Aim: the biaxial strain in the (0001) plane that brings the mean nearest-neighbour distance of MnCoSn2O6 (R3) to 2.010 Å, within 0.001 Å. Method: rigid-ion Morse in LAMMPS 22 Jul 2025. The set of settings I can compute is fixed to -3.6, -2.4, -1.2 and 0 %, and no other setting can be checked.

The first run, at 0 %, gives 2.035 Å.

So far the value is too high. It is known that stretching a crystal usually moves its atoms apart. I therefore choose −1.2 % as the next setting and obtain 2.026 Å.

I estimate the target at about −3.3 % with a straight line through the previous two runs. Running at −3.6 %, the nearest setting, I obtain 2.010 Å.

With this the target is met, and I close the search after three runs.